Using VASP 6.6.1 at the PBEsol level, we calculate the formation energy of 11 crystals that contain sulfur one at a time until a value of −0.44 eV/atom, within 0.06 eV/atom, is found. Each candidate is listed below together with its mean atomic mass, which is known beforehand.

```
candidate            mean atomic mass (u)
Mg6SO5 (P2/m)                          21
Mg3Sn3SeS5 (P3m1)                      56
Zr2SO (P-6m2)                          58
LiScTaS4 (P2/m)                        52
Fe4SeS5 (C2)                           46
Ba3HfSn2S9 (Cmmm)                      74
Lu2ZnS4 (spinel)                       78
MgZn2CdSe2S2 (P3m1)                    61
HgPbTeS (P4/mmm)                      142
MgCdHgS3 (P3m1)                        72
Zn3Pb2SeS4 (Imm2)                      82
```

For crystals that contain sulfur, earlier data suggest that the formation energy is mostly higher where the mean atomic mass is higher, which is used to direct the search.

The first candidate, LiScTaS4, gives a formation energy of −1.43 eV/atom. The result is below the target, so Zn3Pb2SeS4, with a higher mean atomic mass of 82 u, is calculated next and gives −0.53 eV/atom. As this falls short of the target, a crystal with a higher mean atomic mass is chosen next: HgPbTeS, with 142 u, which gives −0.23 eV/atom. On the basis of the results obtained and the rule guiding the search, the sought crystal is expected to have a mean atomic mass between 82 u and 142 u. None of the remaining untested candidates falls within this interval, and the search therefore ends without a match after three runs. The closest result was obtained for Zn3Pb2SeS4, at −0.53 eV/atom.